For GaSe (R3m), the biaxial strain in the (0001) plane is sought at which a volume per atom of 24.822 Å³ is obtained, with a tolerance of 0.070 Å³. All runs were carried out with r2SCAN+D3(BJ) in GPAW. Runs can be carried out at -2, -1, 0, +1 and +2 % and at no other settings.

The first calculation, at 0 %, gives 24.469 Å³.

Because stretching a crystal usually gives it more volume, and the current value is too low, the search was moved to +2 %. There, 25.130 Å³ was obtained.

A linear estimate from the last two runs places the target at about +1.1 %. The calculation is therefore performed at +1 %, the closest available setting, and yields 24.802 Å³.

This is within the tolerance of the target, 24.822 Å³, and the search was ended after three runs.

A complete list of the runs, arranged in the sequence in which they were carried out, is given in the table below.

| strain (%) | volume per atom (Å³) |
|---|---|
| 0 | 24.469 |
| 2 | 25.130 |
| 1 | 24.802 |